Among 13 crystals of three elements, the target is a volume per atom of 22.371 Å³ to within 0.800 Å³. Calculations use PBE+D3(BJ) in VASP and treat one candidate at a time. The following table gives the known mean atomic mass of every candidate.

| candidate | structure | mean atomic mass (u) |
|---|---|---|
| Hf4TiS10 | C2/m | 72.2 |
| ZrPtS4 | P2/m | 69.1 |
| AlHO2 | Cmc2_1 | 15.0 |
| TaPF | P3m1 | 77.0 |
| Zn5CdTe6 | Amm2 | 100.4 |
| ZnGa2S4 | R-3m | 47.6 |
| BiSbBr6 | C2 | 101.3 |
| Y2SeS2 | P-3m1 | 64.2 |
| Sn4Te3S5 | Cm | 84.8 |
| SiPbO3 | Cmcm | 56.7 |
| WMo3O8 | P-6m2 | 50.0 |
| CdSiN2 | P3m1 | 42.1 |
| NbAsS4 | Cm | 49.3 |

Earlier results show a trend for crystals of three elements. Those whose mean atomic mass is higher mostly have a larger volume per atom, and this guides the selection.

1. Candidate 1, WMo3O8, yields 11.451 Å³.
2. That is too low, so a crystal with a higher mean atomic mass comes next: Sn4Te3S5, with a mean atomic mass of 84.8 u. It gives 25.921 Å³.
3. A linear estimate from the last two results points to a mean atomic mass near 76.3 u. The closest remaining candidate is TaPF, at 77.0 u, with 16.487 Å³.

With three runs completed, the results and the guiding rule narrow the mean atomic mass of the wanted crystal to the range from 77.0 u to 84.8 u. The candidate list contains no untried crystal in this range, so the search ends here. The nearest result was 25.921 Å³, for Sn4Te3S5.